This search concerns 8 crystals that contain magnesium, of which one with a longitudinal speed of sound within 0.070 km/s of 4.155 km/s is to be found. Each candidate is evaluated separately in SIESTA with BLYP+D3(BJ).

For each candidate, the volume per atom has been obtained in earlier calculations. These values are listed here.

```
candidate,volume per atom (Å³)
MgTe (rock salt),25.25
Mg2Si (antifluorite),20.31
Mg3As2 (P-3m1),20.18
Mg2ZnCdSe4 (P3m1),25.76
Mg3TeSeS (Imm2),26.50
Mg2ZnCdTe4 (P3m1),32.17
Mg3Sb2 (P-3m1),24.98
Mg3Bi2 (P-3m1),26.84
```

Earlier results for crystals that contain magnesium show that those with a larger volume per atom mostly have a lower longitudinal speed of sound. This is used to guide the choice of candidates.

1. Mg3As2 was calculated first and yielded 5.410 km/s.
2. Since the value was above the target, Mg3Sb2 was tried next, with a larger volume per atom of 24.98 Å³. The result was 4.375 km/s.
3. A straight line through the last two results put the target at a volume per atom of about 26.00 Å³. Of the remaining candidates, Mg2ZnCdSe4 came nearest (25.76 Å³) and gave 4.134 km/s.

The value falls within the tolerance, so the search was stopped at this crystal.